Task: find the pressure at which the band gap of GaInAsP (Pmm2) reaches 0.42 eV within 0.01 eV, using PBEsol calculations in VASP 6.6.1. Runs can be made at 0, 0.5, 1 and 2 GPa only.

A first run at 0 GPa yields 0.26 eV. With the extreme setting the value is too low, which leaves settings on one side only. 0.5 GPa comes next and gives 0.30 eV. Drawing a straight line through the last two results gives roughly 2.00 GPa. The closest setting, 2 GPa, yields 0.42 eV. The result is close enough to 0.42 eV, so the search is complete after three runs.